**A target ionisation energy among films that contain tellurium**

One candidate at a time, the ionisation energy of 10 films that contain tellurium is calculated with WC in GPAW until one comes to 4.760 eV within 0.050 eV. Structures come from an earlier relaxation with PBEsol. The band gap of each candidate, from earlier calculations, is listed below.

| candidate | crystal structure | film | band gap (eV) |
|---|---|---|---|
| Mg3HgTe2S2(11-20) | P3m1 | 6.5 Å | 2.059 |
| SnPbTe2(11-20) | R-3m | 4.5 Å | 0.915 |
| Sb4Te3Se3(010) | C2/m | 4.2 Å | 1.321 |
| Sn2Pb3Te3Se2(010) | Imm2 | 12.5 Å | 0.529 |
| MgZnTe2(11-20) | P3m1 | 8.8 Å | 2.280 |
| Zn2Cd2TeS3(11-20) | – | 8 Å, Te at the surface | 2.146 |
| CdTe(10-10) | wurtzite | 7.9 Å | 1.456 |
| Sb4Te5Se(010) | C2/m | 8.5 Å | 0.594 |
| TeO2(101) | P4_12_12 | 8.1 Å | 2.165 |
| InTe(110) | C2/m | 12.4 Å | 0.204 |

In films that contain tellurium, as earlier results show, a higher ionisation energy mostly accompanies a larger band gap. The search uses this as a guide. A first calculation, for Zn2Cd2TeS3(11-20), gives 5.829 eV. The last result is too high, so a crystal with a smaller band gap comes next: Sb4Te5Se(010), at 0.594 eV. It gives 4.768 eV. That matches the target of 4.760 eV within the tolerance, so this is the crystal looked for, found after two runs.